My aim was to find the biaxial strain in the (001) plane for which the volume per atom of PbO2 (rutile) comes to 14.91 Å³ with an accuracy of 0.04 Å³. I did this with CHGNet 0.3.0 in the chgnet package. Runs were possible only at 0, +1, +2 and +3 %, so I had to choose from these values.

I started at +3 % and got 15.34 Å³. The value so far was too high. Since stretching a crystal usually gives it more volume, I moved to +2 %, which gave 15.15 Å³. A straight line through the last two runs reaches the target at about +0.7 %. The nearest setting I could use was +1 %, and it gave 14.98 Å³. The value was getting closer but had not reached the target yet. I therefore tried 0 %, a bit further on, which gave 14.78 Å³. I found no setting that works. The neighbouring settings 0 % and +1 % give results on either side of 14.91 Å³, yet both are outside the tolerance. Of the two, +1 % comes closest with 14.98 Å³, and a linear estimate puts the target at about +0.7 %.